At which strain along [110] under uniaxial stress does the transverse strain of Si2GeC (P-4m2) come to -0.23 %, within 0.05 %? We settle this by calculations with LDA in VASP 6.6.1. Calculations are available only at the following settings: -1.6, -0.8, +0.8 and +1.6 %.

A first calculation at -1.6 % yields 0.47 %. With the result too high, we can rely on a simple physical fact: a crystal that is stretched in one direction usually shrinks across it. The setting that this suggests next is -0.8 %, and it gives 0.23 %. Drawing a straight line through the two most recent results, the target lies at roughly +0.73 %. At the nearest setting, +0.8 %, the result is -0.23 %. The result lies within the tolerance of the target value, so no further runs are needed.